# What biaxial strain in the (10-10) plane gives MgCO3 (R-3c) the density we are after

We set out to find which biaxial strain in the (10-10) plane gives MgCO3 (R-3c) a density of 2.949 g/cm³, within 0.005 g/cm³, by calculating with PET-MAD-S 1.6 in UPET. Any answer has to come from a short list, since runs are available at -0.8, 0, +0.8 and +1.6 % and nowhere in between.

Starting at 0 %, we obtain 3.017 g/cm³. At this point the value is too high. It is well established that stretching a crystal usually lowers its density, so +1.6 % is the sensible next step. It gives 2.947 g/cm³. That is within the tolerance, so the search stops here. To hit 2.949 g/cm³ exactly, interpolation between the runs suggests a setting of about +1.554 %.